Target: a minimum direct gap of 3.3 eV, within 0.1 eV. Candidates: 13 crystals that contain lanthanum. Each is calculated in turn with PBE0 in VASP 6.6.1. The crystal structures come from an earlier relaxation with PBE. For every candidate, the mean atomic mass is already known. It is listed below.

```json
[
  {"candidate": "LaYO3 (P3m1)", "mean atomic mass (u)": 55.16},
  {"candidate": "RbLaTi2O6 (P4/mmm)", "mean atomic mass (u)": 41.61},
  {"candidate": "La3Si2N3O4 (Immm)", "mean atomic mass (u)": 48.24},
  {"candidate": "LaSc2AlO6 (R3)", "mean atomic mass (u)": 35.18},
  {"candidate": "BaLa3P3S (P-6m2)", "mean atomic mass (u)": 84.88},
  {"candidate": "La2AlBiO6 (R-3)", "mean atomic mass (u)": 60.98},
  {"candidate": "LaScSi2O7 (C2)", "mean atomic mass (u)": 32.00},
  {"candidate": "La2ScAlO6 (R-3)", "mean atomic mass (u)": 44.58},
  {"candidate": "RbLaHf2O6 (P4/mmm)", "mean atomic mass (u)": 67.74},
  {"candidate": "LaYCr2O6 (R3)", "mean atomic mass (u)": 42.78},
  {"candidate": "LaYTa2O8 (P2)", "mean atomic mass (u)": 59.81},
  {"candidate": "LaScAl2O6 (P-3m1)", "mean atomic mass (u)": 33.38},
  {"candidate": "CsLaTeSe (Pmm2)", "mean atomic mass (u)": 119.60}
]
```

For crystals that contain lanthanum, earlier results indicate that the minimum direct gap is mostly smaller where the mean atomic mass is higher. The search uses this to decide which candidate to try.

LaScAl2O6 is calculated first. It gives 6.1 eV. Too high, so the search moves to a higher mean atomic mass. RbLaHf2O6 has 67.74 u and gives 5.9 eV. This is too high. The next candidate is CsLaTeSe, whose mean atomic mass is higher, at 119.60 u. It gives 3.3 eV. This is the crystal searched for. The search ends.